**Locating the biaxial strain in the (110) plane that yields a desired band gap for Zr3HfO8 (P-42m)**

For Zr3HfO8 (P-42m), we vary the biaxial strain in the (110) plane until the band gap matches 4.082 eV to within 0.006 eV, calculated with PBEsol in VASP. No setting other than -3, -2, -1 and 0 % can be sampled.

The first run, at −2 %, gives 3.974 eV. Too low, but a single point leaves the direction open, so a second run follows at −1 %. It yields 4.011 eV.

The last step went in the right direction but not far enough, so 0 % is next. It gives 4.081 eV. The result is close enough to the target of 4.082 eV, so no further runs are needed.

Below, the runs appear in the order in which they were made.

| strain (%) | band gap (eV) |
|---|---|
| −2 | 3.974 |
| −1 | 4.011 |
| 0 | 4.081 |